This experiment determines, with PET-MAD-S 1.6 in UPET, the strain along [0001] under uniaxial stress at which Al5GaN6 (P3m1) has a volume per atom within 0.020 Å³ of 10.528 Å³. The available settings are limited to -2.4, -1.2, 0, +1.2 and +2.4 %, and each run uses one of these.

Run 1, at 0 %, gives 10.573 Å³. The current result is too high. It is known that stretching a crystal usually gives it more volume, so the search moves to −1.2 %, where the value is 10.498 Å³. Settings −1.2 % and 0 % are neighbours, and the target of 10.528 Å³ lies between their results. Neither result is acceptable. The closest is that for −1.2 %, namely 10.498 Å³, and linear interpolation between the two suggests the target would be met at about −0.7 %.